Which of 10 crystals of space group Cm that contain lead has a minimum optical phonon frequency of 19.7 cm⁻¹, within 1.0 cm⁻¹? To find out, the minimum optical phonon frequency was calculated for one candidate after another with PET-OMat-S in UPET 0.3.1. The following table shows the volume per atom of each candidate, which was obtained in earlier calculations.

```
candidate    volume per atom (Å³)
Mg4Pb4SeS7                  28.18
SiSn3Pb2                    35.62
Si10GePb                    22.03
CdCu2PbTeS3                 24.67
CdPbSeS                     30.43
Zn4Pb4SeS7                  25.01
Si5Ge4PbC2                  19.02
PbBi3                       35.59
GePb6C                      30.83
Si3SnPbC3                   16.15
```

Earlier results for crystals of space group Cm that contain lead show that those with a larger volume per atom mostly have a lower minimum optical phonon frequency, and this was used to guide the choice of candidates.

1. The search started with Si10GePb, giving a minimum optical phonon frequency of 51.2 cm⁻¹.
2. Since the result is too high, I moved to PbBi3, whose volume per atom is larger at 35.59 Å³, and this gives 43.6 cm⁻¹.
3. The value is above the target, so the next candidate has a larger volume per atom. This is SiSn3Pb2 (35.62 Å³), which gives 20.4 cm⁻¹.

As this falls within the tolerance, this crystal is the one sought, and no further crystals were examined.